**Finding the pressure that gives CoNi (P4/mmm) the volume per atom we want**

Our goal here is a volume per atom of 10.01 Å³ for CoNi (P4/mmm), within 0.03 Å³. We vary the pressure and calculate each setting with r2SCAN in VASP. The runs are limited to 0, 5, 10 and 15 GPa, and nothing in between.

Running first at 0 GPa, we get 10.62 Å³. Right now we are too high. Here the physics helps: pressure lowers the volume per atom. That points us to 5 GPa, which gives 10.40 Å³. We take a linear estimate through the last two runs: about 13.9 GPa. The nearest available setting, 15 GPa, gives 10.02 Å³. Close enough: the result sits within the tolerance, so the search ends here.